**Controlling the effective hole mass of CdMoSeO6 (single layer) by biaxial strain in its plane**

For CdMoSeO6 (single layer), we seek the biaxial strain in its plane at which the effective hole mass comes to 2.29 mₑ within 0.02 mₑ, using PBEsol calculations in Quantum ESPRESSO 7.5. Calculations are available only at -1.5, 0, +1.5 and +3 %, so the answer must be chosen from these settings.

In the first run, at −1.5 %, the value obtained is 2.73 mₑ. The value from the first run, made at a limiting setting, exceeds the target. The search therefore continues on the only side left, where 0 % gives 2.53 mₑ. A straight line through the last two runs reaches the target near +1.8 %. The nearest available setting, +1.5 %, gives 2.39 mₑ. A straight line through the two latest results gives about +2.6 % for the target. The nearest available setting, +3 %, yields 2.29 mₑ. This agrees with the target of 2.29 mₑ within the tolerance, so the search ends after four runs.